We search 12 crystals of space group Pm that contain oxygen for a Young's modulus of 228.74 GPa, allowing 8.00 GPa. One candidate at a time is calculated with PBEsol in VASP 6.6.1. From earlier calculations, the candidates have the following formation energies:

```
candidate     formation energy (eV/atom)
Mg2ZnCdTeSO2                      -1.264
MgBe3O4                           -2.700
Mg2ZnCdSO3                        -1.718
Li4H8Br3ClO4                      -1.383
SiGeSn2O8                         -1.944
K2Y2SO3                           -2.560
Li6AsPO8                          -2.236
Mg2ZnCdS3O                        -1.261
CdGeH2O4                          -1.359
Mg3CdO4                           -2.268
Al2Cu2S3O                         -0.998
Mg4ZnCdO6                         -2.251
```

For crystals of space group Pm that contain oxygen, earlier results link formation energy and Young's modulus: where the formation energy is higher, the Young's modulus is mostly lower. This trend guides the choice.

We start with Mg3CdO4 and obtain 101.30 GPa.

The result is too low. With a lower formation energy of -2.700 eV/atom, MgBe3O4 is next and gives 231.17 GPa.

That meets the tolerance. The search ends here after two runs.